The question is which of 10 crystals of space group R3c has a minimum direct gap of 1.952 eV, within 0.100 eV. Candidates were calculated one after another with LDA using GPAW 26.7.0. Prior to these calculations, the structures were relaxed with r2SCAN.

The mean atomic mass of each candidate is already known and is listed below.

```
candidate,mean atomic mass (u)
Ag3AsS3,71
Ag3BiS3,90
CsPbF3,79
NaNbO3,33
ZnGeO3,37
LiNbO3,30
CsGeF3,53
Ag3AsSe3,91
BiFeO3,63
CsSnF3,62
```

Earlier results for crystals of space group R3c show that those with a higher mean atomic mass mostly have a smaller minimum direct gap. This relation was used to guide the choice of candidates.

The first candidate is CsPbF3, whose minimum direct gap was calculated as 3.382 eV.

A crystal with a higher mean atomic mass was needed after this high value, and Ag3AsSe3, at 91 u, was calculated, giving 1.131 eV.

A straight line through the last two results indicates a mean atomic mass near 87 u. Among those left, Ag3BiS3 (90 u) is nearest and gave 1.273 eV.

The search for a crystal with a target of 1.952 eV ended without success. It was inferred from the results and from the guiding rule that the mean atomic mass of such a crystal should lie between 79 u and 90 u. No untried candidate was available in this range, and the closest result recorded was Ag3BiS3's, at 1.273 eV.